At which thickness of a hydrogen-capped film with (110) faces does the minimum direct gap of Ge (diamond) reach 0.6 eV, give or take 0.1 eV? Calculations with BLYP in VASP can answer that. The crystal structures were relaxed beforehand with PBEsol, a different method from the one used for these values. Runs are possible at 4, 8, 12.1 and 16.1 Å, and at no other settings.

We start at 8 Å and get 1.3 eV. That lies above the target. To see which way to go, a second run is made at 12.1 Å, and it gives 0.8 eV. That step went the right way but not far enough, so the next run is at 16.1 Å, further on. It gives 0.6 eV. This is close enough to the target of 0.6 eV, and the search stops.

For reference, here are all the runs, in the order they were carried out.

```
thickness (Å)  minimum direct gap (eV)
8                                  1.3
12.1                               0.8
16.1                               0.6
```